Finding a specified transverse speed of sound among crystals that contain niobium

This protocol describes a search through 12 crystals that contain niobium for a transverse speed of sound of 3.779 km/s, within 0.100 km/s. The candidates are calculated one by one with UPET 0.3.1 at the PET-OMAD-S level.

For every candidate, the mean atomic mass is known beforehand. It is given in the following table.

| candidate | structure | mean atomic mass (u) |
|---|---|---|
| YHf2Nb | Pmm2 | 135 |
| TaNbCN | P3m1 | 75 |
| Ta2Nb3As5 | R-3m | 102 |
| Zr4NbN5 | R-3m | 53 |
| HfTi2NbSi4 | Pmmm | 60 |
| TaNb3N4 | C2 | 64 |
| Ta3Nb | P2/m | 159 |
| Ta3NbC4 | Pmmm | 85 |
| TaNbAs2 | R-3m | 106 |
| TiTaNbCN2 | P1 | 60 |
| Nb6IrSn | Pm-3 | 109 |
| NbRhGe | half-Heusler | 89 |

The choice is guided by earlier results for crystals that contain niobium. In those, crystals with a higher mean atomic mass mostly show a lower transverse speed of sound. We start with NbRhGe and obtain a transverse speed of sound of 2.993 km/s. The value falls short of the target. A candidate with a lower mean atomic mass is TaNb3N4 (64 u), and its result is 4.348 km/s. A straight line through the two latest points gives a mean atomic mass of about 74 u. The nearest candidate left is TaNbCN (75 u), which gives 3.838 km/s. That meets the target of 3.779 km/s, so the search stops with this crystal.